We want to find which of 8 crystals of space group C2/m has a maximum atomic spin moment of 2.596 μB, within 0.020 μB. We calculate the maximum atomic spin moment for one candidate at a time with HSE06 in VASP 6.6.1. The table below lists the volume per atom for each candidate, taken from earlier calculations.

| candidate | volume per atom (Å³) |
|---|---|
| MgVSe2 | 19.67 |
| Ca2LaRuO6 | 13.82 |
| MgVO2 | 9.61 |
| Sr2ScRuO6 | 12.62 |
| MgVS2 | 16.90 |
| Ca2YRuO6 | 12.84 |
| Ca2ScRuO6 | 11.91 |
| Ca2LuRuO6 | 12.64 |

Earlier results show a trend for crystals of space group C2/m. When their volume per atom is larger, their maximum atomic spin moment is mostly larger as well, so I let this guide the choice.

For the first candidate, MgVO2, we obtain 2.567 μB. Because the result is too low, we move to a larger volume per atom and choose Ca2ScRuO6 (11.91 Å³). Its result is 2.187 μB. The rule of thumb fails for Ca2ScRuO6, whose result lies further from the target. Clearly the volume per atom does not tell the whole story, and the search goes on. Since the last value is too low, the next candidate is MgVS2, with a larger volume per atom of 16.90 Å³. We obtain 2.600 μB. The search stops here, after three runs, because this crystal meets the target closely enough.